Target: an effective electron mass of 0.148 mₑ, within 0.010 mₑ. Candidates: 11 crystals that contain gallium. Method: PBEsol in SIESTA 5.4.2, one calculation at a time.

From earlier calculations, the band gap is known for every candidate. It is listed below.

| candidate | band gap (eV) |
|---|---|
| AlGa2As2P (I-4m2) | 1.38 |
| GaInHgS4 (Aem2) | 0.90 |
| BeGaAgS3 (P-1) | 2.04 |
| Mg2GaIn3O8 (R-3m) | 1.82 |
| ScGa2InO6 (P-3m1) | 2.06 |
| AlGa2Sb3 (I-4m2) | 0.36 |
| Li2Ga2TeSe3 (Fmm2) | 0.82 |
| Ga2In3As2P3 (Imm2) | 0.41 |
| YScGaN3 (Cm) | 2.55 |
| Al2GaInN4 (I-4) | 2.21 |
| Ga4SeC2S (I-4) | 1.41 |

Earlier data on crystals that contain gallium help here. Those with a larger band gap tend to have a larger effective electron mass. So the band gap points to the next candidate.

1. Ga2In3As2P3 is calculated first. It gives 0.040 mₑ.
2. The last result is too low. So a crystal with a larger band gap is next: GaInHgS4, with 0.90 eV. It gives 0.155 mₑ.

This crystal matches the target 0.148 mₑ. The search stops after two runs.